For 10 crystals of space group P-42m, the question is which one has a transverse speed of sound of 3.6 km/s, give or take 0.2 km/s. The transverse speed of sound of each candidate is calculated in turn with PET-OMAD-S in UPET 0.3.1.

For each candidate, the mean nearest-neighbour distance is already known from earlier calculations:

```
candidate   mean nearest-neighbour distance (Å)
Al6GaBAs8                                  2.35
Ga2In2Sb3P                                 2.57
B4AsPN2                                    1.75
AlGaIn2N4                                  1.98
Si14GePb                                   2.38
In4AsPN2                                   2.31
Li3PSe2S2                                  2.25
Al6GaBP8                                   2.25
Al6GaBN8                                   1.81
Al6GaBSb8                                  2.55
```

The choice of candidates follows a pattern seen in earlier results for crystals of space group P-42m: a larger mean nearest-neighbour distance mostly comes with a lower transverse speed of sound.

First in line is Al6GaBAs8, with a transverse speed of sound of 3.2 km/s. With the result too low, Li3PSe2S2 follows, having a smaller mean nearest-neighbour distance of 2.25 Å. It gives 2.0 km/s. The result for Li3PSe2S2 moved away from the target, against the rule of thumb, so mean nearest-neighbour distance is not all that counts. The search goes on. Since the value is below the target, a candidate with a smaller mean nearest-neighbour distance is chosen: AlGaIn2N4, at 1.98 Å. Its result is 3.5 km/s. This crystal is the one that was looked for, found after three runs.